**Strain along [001] under uniaxial stress needed for the target density of Mn2AlSb (P2_1)**

At which strain along [001] under uniaxial stress does the density of Mn2AlSb (P2_1) come to 7.016 g/cm³, within 0.005 g/cm³? We answer this with PBE calculations in VASP. The available settings are limited to -1, 0, +1 and +2 %.

The first run, at 0 %, gives 7.050 g/cm³. It is known that stretching a crystal usually lowers its density. With the value too high, the next setting is +1 %, and it gives 7.015 g/cm³. This is close enough to the target, and the search ends after two runs. Between the runs, linear interpolation places exactly 7.016 g/cm³ at about +0.97 %.